Using r2SCAN+rVV10 in VASP 6.6.1, the formation energy of 10 crystals of space group R-3 is calculated one candidate at a time until one lies within 0.080 eV/atom of -1.853 eV/atom. Each candidate's mean atomic mass is known beforehand and is given here.

| candidate | mean atomic mass (u) |
|---|---|
| Li2NbSbO6 | 32.5 |
| Li2VSbO6 | 28.3 |
| Li2SbPO6 | 26.3 |
| MnGeTe3 | 102.1 |
| HfSnO3 | 69.0 |
| CrSiSe3 | 63.4 |
| CrSiS3 | 35.3 |
| MgPSe3 | 58.4 |
| CrSiTe3 | 92.6 |
| CoPSe3 | 65.4 |

Since earlier results for crystals of space group R-3 mostly pair a higher mean atomic mass with a higher formation energy, the candidates are chosen accordingly.

We start with CrSiSe3, which gives -0.662 eV/atom. The value is too high, so we turn to Li2NbSbO6, whose mean atomic mass is lower at 32.5 u. Its result is -2.343 eV/atom. Joining the last two results by a straight line gives about 41.5 u as the mean atomic mass for the target. CrSiS3, with 35.3 u, is nearest among those left and gives -0.887 eV/atom. For the target of -1.853 eV/atom, the computed values and the search rule place the required mean atomic mass between 32.5 u and 35.3 u. No remaining candidate has mean atomic mass in this range, so the search was stopped after three runs. The nearest value obtained was -2.343 eV/atom, for Li2NbSbO6.